### Using pressure to adjust the mean nearest-neighbour distance of CdPdSi (Fmmm)

The goal is a mean nearest-neighbour distance of 2.633 Å for CdPdSi (Fmmm), with a tolerance of 0.002 Å. We vary the pressure and calculate each case with PET-MAD-S 1.6 in UPET 0.3.1. The available settings are limited to 0, 1.5, 3 and 4.5 GPa. Other settings cannot be computed.

We start at 0 GPa. The result is 2.644 Å. Here the result is too high. Since pressure usually brings the atoms closer together, we can tell where to look rather than guess. The next run uses 3 GPa, and it yields 2.623 Å. A linear estimate from the last two runs puts the target at about 1.6 GPa. The closest setting we can use is 1.5 GPa, and it gives 2.633 Å. We are now within the tolerance, and the search is complete.